In this example we wanted to know at which share of N replaced by C the lattice parameter a of Mn3CuN (Pm-3m) reached 5.3612 Å, within 0.0040 Å. We answered this with PET-OMat-S calculations in UPET 0.3.1. We restricted ourselves to 0, 33.3, 66.7 and 100 %, because no calculations could be carried out at any other setting.

We started at 100 % and got 5.4445 Å. We had started at one end of the range, and the result there was already too high. Because no setting lay further out on that side, the search could only continue in the other direction. The next run used 66.7 % and returned 5.4300 Å. The direction was right and the step too small. A run further on, at 0 %, gave 5.3609 Å. This result was within the tolerance. At 0 %, the value was 5.3609 Å, close enough to 5.3612 Å, after three runs.

The runs described so far are gathered in the following table, in the order in which they were done.

```
share replaced (%)   a (Å)
100                 5.4445
66.7                5.4300
0                   5.3609
```